Worked exercise: searching crystals that contain silver for a given mean nearest-neighbour distance

Problem: which of 15 crystals that contain silver has a mean nearest-neighbour distance of 2.2858 Å, within 0.0300 Å? We calculate the mean nearest-neighbour distance one candidate at a time, with r2SCAN in GPAW 26.7.0. The mean atomic mass of each candidate is already known. It is listed below.

| candidate | mean atomic mass (u) |
|---|---|
| Ag3AsO4 (P-43n) | 58 |
| Na2ScAgF6 (Fm-3m) | 31 |
| GaAg2 (P-62m) | 95 |
| NaAl2AgTe4 (I-4) | 87 |
| In3Ag3SnSb (Pm) | 114 |
| Ni3Ag3Sn2 (Pm) | 92 |
| Na3Ag5Se4 (P-43m) | 77 |
| AgAuSn6Bi2 (P2) | 144 |
| ZnAg (CsCl type) | 87 |
| ScAg2Au (Heusler) | 114 |
| Ag3SBr (Fmm2) | 87 |
| Nb3Ag (Fm-3m) | 97 |
| ZrAg (CsCl type) | 100 |
| LiMgAgSn (F-43m) | 64 |
| CuAgGeS3 (Cm) | 57 |

We can use a trend found in earlier results for crystals that contain silver. In these crystals, the mean nearest-neighbour distance is mostly larger where the mean atomic mass is higher. That guides our choice.

The search begins with NaAl2AgTe4, which gives 2.6996 Å.

This is too high. So we choose a crystal with a lower mean atomic mass: CuAgGeS3, with 57 u. It gives 2.2842 Å.

This lies within the tolerance. The search therefore stops at this crystal.